The aim here is to find the share of La replaced by Y at which the volume per atom of LaTeO (Cmce) reaches 21.5 Å³ within 0.1 Å³, using r2SCAN calculations in VASP. Runs are available at 0, 25, 50, 75 and 100 % and at no other settings, which means the setting in question can only be one of these.

At 50 %, the first value obtained is 22.3 Å³. This is too high, and since one run alone does not show which way to go, a second run is made at 25 %, giving 23.0 Å³. A linear estimate from the last two results places the target near 79 %. The closest setting available is 75 %, where the value is 21.5 Å³. Since the value is within the tolerance, the search ends at this run, having used three runs in total.

Each run mentioned above appears in the table that follows, listed in the sequence in which it was made.

| share replaced (%) | volume per atom (Å³) |
|---|---|
| 50 | 22.3 |
| 25 | 23.0 |
| 75 | 21.5 |